The volume per atom of La2ScFeO6 (P4/mmm) as a function of pressure: search for the target value

For La2ScFeO6 (P4/mmm), the pressure giving a volume per atom of 11.97 Å³ within 0.05 Å³ is located with PET-OMat-S calculations in UPET 0.3.1. Runs are restricted to 0, 3, 6 and 9 GPa, and no other settings can be used.

The calculation at 0 GPa yields 12.90 Å³. It is known that pressure lowers the volume per atom. With the current value too high, 3 GPa was therefore chosen next, and 12.55 Å³ was obtained. From a straight line through the last two results, the target is expected at about 8.0 GPa. The run at 9 GPa, the nearest possible, gives 11.94 Å³. The target of 11.97 Å³ is thus met within the tolerance, and the search is concluded after three runs.